Target: elastic constant C33 of 294.8 GPa, tolerance 10.0 GPa, among 11 crystals of three elements. Elastic constant C33 is computed per candidate, using MACE-MPA-0 in MACE 0.3.16. Volume per atom of the candidates, from earlier calculations:

\begin{tabular}{lrr}
\hline
candidate & structure & volume per atom (Å³) \\
\hline
HfAlNi6 & P4/mmm & 12.13 \\
ZnCd2N2 & I4/mmm & 14.95 \\
HfVO4 & I4\_1md & 11.60 \\
ZnCuO2 & P4/mmm & 9.87 \\
AlInAu6 & P4/mmm & 18.08 \\
AgInTe2 & R3m & 35.19 \\
MgCd2N2 & I4/mmm & 15.25 \\
Ru4SiGe & P-6m2 & 13.71 \\
Ni2CuRu & R3m & 12.09 \\
CaZn10Cd & P6/mmm & 17.40 \\
CrBeN2 & P6\_3/mmc & 7.28 \\
\hline
\end{tabular}

Guide for the selection: in earlier results for crystals of three elements, volumes per atom and elastic constants C33 mostly move in opposite directions.

First candidate: Ru4SiGe. Elastic constant C33: 359.3 GPa. The result is above target, so CaZn10Cd, with a larger volume per atom of 17.40 Å³, is next. It gives 107.6 GPa. From a linear estimate, the target lies at a volume per atom of about 14.66 Å³. ZnCd2N2 has 14.95 Å³ and yields 190.1 GPa. Search closed without a match. From the results so far and the selection rule, the wanted crystal should have a volume per atom between 13.71 Å³ and 14.95 Å³, but none of the untried candidates falls in that range. Closest result: 359.3 GPa for Ru4SiGe.